Our target is a uniaxial stress of -6.3 GPa for BaTiO3 (cubic perovskite), within 0.6 GPa. We vary the strain along [001] under uniaxial stress and calculate each setting with LDA in VASP. Runs are available at -2, -1, +1 and +2 % and at no other setting, so the answer must be one of these.

We begin at +2 %, which gives 5.2 GPa.

So far the result is too high. We know that more stretching needs more tensile stress. This points us to -1 %, and the run there gives -3.0 GPa.

The last two runs, joined by a straight line, put the target at about -2.2 %. We take -2 % as the nearest setting and find -6.2 GPa.

We are now within the tolerance, so no further run is needed. The search takes three runs in total.